Among 11 crystals of space group C2/m that contain nitrogen, the one with a longitudinal speed of sound of 9.3 km/s, within 0.1 km/s, is sought. The longitudinal speed of sound is calculated with PET-MAD-S 1.6+D3(BJ) in UPET for one candidate at a time. For each candidate, the volume per atom obtained in earlier calculations is shown below.

| candidate | volume per atom (Å³) |
|---|---|
| Y2Sc5N7 | 12.1 |
| Y2Sc2InN5 | 12.8 |
| Sc4GaN5 | 10.8 |
| YSc5N6 | 11.7 |
| Sc2Al2GaN5 | 9.6 |
| Sc5GaN6 | 10.9 |
| ScInN2 | 11.8 |
| Y6ScAlN8 | 13.4 |
| Sc5InN6 | 11.4 |
| Sc5In2N7 | 11.5 |
| Sc5AlN6 | 10.7 |

Among crystals of space group C2/m that contain nitrogen, earlier results show that the longitudinal speed of sound is mostly lower where the volume per atom is larger. The candidates are chosen with this in mind.

The calculation of Y2Sc5N7 is carried out first and gives 8.8 km/s.

A smaller volume per atom is sought in the next candidate because the last result lies below the target. This leads to Sc5In2N7, with 11.5 Å³, which gives 8.2 km/s.

The result for Sc5In2N7 moved away from the target, contrary to the rule of thumb, which shows that the volume per atom is not the only factor. The search is continued. A smaller volume per atom is sought in the next candidate because the last result lies below the target. This leads to Sc5AlN6, with 10.7 Å³, which gives 10.0 km/s.

From the last two results, a linear estimate points to a volume per atom of roughly 11.0 Å³. Among those left, Sc5GaN6 is closest with 10.9 Å³. It returns 9.2 km/s.

With this result inside the tolerance, the crystal is identified as the one sought, after four runs.